## Adjusting pressure to reach a target volume per atom for Ta5NbN6 (R3)

At which pressure does the volume per atom of Ta5NbN6 (R3) equal 12.52 Å³, within 0.03 Å³? PBEsol calculations in VASP are used to answer this. Runs are available at 0, 3, 6, 9 and 12 GPa and at no intermediate or further settings.

A first run at 0 GPa results in 12.82 Å³. Because pressure lowers the volume per atom, a value that is too high indicates which side to search. The next setting was 6 GPa, and the result was 12.52 Å³. Since this is close enough to 12.52 Å³, the search is complete.